Runs with MACE-MPA-0 in MACE 0.3.16 were used to locate the pressure at which the volume per atom of Ta3NbRu4 (Pmmm) equals 15.74 Å³ to within 0.02 Å³. Calculations can only be done at 0, 1.5, 3 and 6 GPa.

The first run is at 0 GPa and gives 16.19 Å³. So far the value is too high. The next setting follows from the fact that pressure lowers the volume per atom, which points to 1.5 GPa. Its result is 16.07 Å³. Linearly, the last two runs point to about 5.6 GPa. The nearest setting is 6 GPa, and the calculation there gives 15.75 Å³. The value is acceptably close to 15.74 Å³, so no further runs are needed.